This search looks among 11 crystals of space group P3m1 for one with a minimum direct gap of 3.133 eV, within 0.100 eV. Candidates are calculated one by one with HSE06 in VASP. The structures used here were relaxed with PBE before these calculations were made.

The mean atomic mass is known for all candidates. It is listed below.

| candidate | mean atomic mass (u) |
|---|---|
| GaAlAs2 | 62 |
| TiHgN2 | 69 |
| AlTlAsP | 84 |
| InBPN | 43 |
| GaBPN | 31 |
| YAl2BN4 | 26 |
| ZnSn2SeS2 | 74 |
| MgBeO2 | 16 |
| AlGaInSb3 | 96 |
| AlBPN | 21 |
| TiSi2C3 | 23 |

Among crystals of space group P3m1, a higher mean atomic mass mostly goes with a smaller minimum direct gap. This follows from earlier results and guides the search.

For ZnSn2SeS2, the first candidate, the calculated minimum direct gap is 2.485 eV.

The result is below the target. The next choice is GaAlAs2, with a lower mean atomic mass of 62 u. It gives 1.392 eV.

This goes against the rule of thumb. GaAlAs2 moved the result away from the target, so other factors besides the mean atomic mass matter. The search continues. Since the value is too low, we move to a lower mean atomic mass. The candidate is YAl2BN4 (26 u), which gives 3.156 eV.

The result is close enough to the target of 3.133 eV. This crystal is the answer, found after three runs.